For ScGaIn2N4 (I-4), the mean nearest-neighbour distance should reach 2.037 Å, within 0.001 Å. The biaxial strain in the (100) plane needed is found with PBEsol in VASP. Calculations are available only at 0, +0.8, +1.6 and +2.4 %.

Starting at 0 %, the value is 2.028 Å. +0.8 % comes next and gives 2.031 Å. It was chosen because the value so far is too low and stretching a crystal usually moves its atoms apart. The last two runs, joined by a straight line, point to about +2.40 %. At +2.4 %, the nearest available setting, the value is 2.037 Å. The search therefore ends, since the result is within the tolerance.

The complete set of runs, in chronological order, is given in the table.

```
strain (%)	mean nearest-neighbour distance (Å)
0	2.028
0.8	2.031
2.4	2.037
```